**Which of the crystals that contain mercury has the wanted maximum zone-centre phonon frequency without LO shift**

Which of 14 crystals that contain mercury has a maximum zone-centre phonon frequency without LO shift of 131.7 cm⁻¹, within 20.0 cm⁻¹? The maximum zone-centre phonon frequency without LO shift is calculated for one candidate at a time, with CHGNet 0.3.0 in the chgnet package. The table lists the mean atomic mass of all candidates, known beforehand.

```
candidate       structure  mean atomic mass (u)
ZnCdHg2Te4          P-42m                   136
La2NiHgO6             R-3                    63
HgS              wurtzite                   116
Mg2Co3HgO6           P3m1                    43
PrHg2              P6/mmm                   181
Hg2TeSe               R3m                   152
HgS                P6_3mc                   116
Hg3WPb3Sb2O14        P321                    82
Ag3Hg          Cu3Au type                   131
MgHgW2O8               P2                    60
InHg              WC type                   158
CdHgTeSe              R3m                   130
LaHg2              P6/mmm                   180
Zn3HgS4             P-4m2                    66
```

The search relies on earlier results for crystals that contain mercury. In these, the maximum zone-centre phonon frequency without LO shift is mostly lower where the mean atomic mass is higher.

The first candidate is Mg2Co3HgO6. Its maximum zone-centre phonon frequency without LO shift comes out as 448.0 cm⁻¹.

Too high. So the next pick has a higher mean atomic mass. HgS (wurtzite), with 116 u, gives 299.4 cm⁻¹.

That is too high. Next comes a crystal with a higher mean atomic mass: InHg, at 158 u. It gives 32.6 cm⁻¹.

By a straight line through the last two points, the target lies at a mean atomic mass of about 142 u. The next pick is ZnCdHg2Te4 (136 u), which gives 126.8 cm⁻¹.

This is the crystal that was looked for. The search ends here.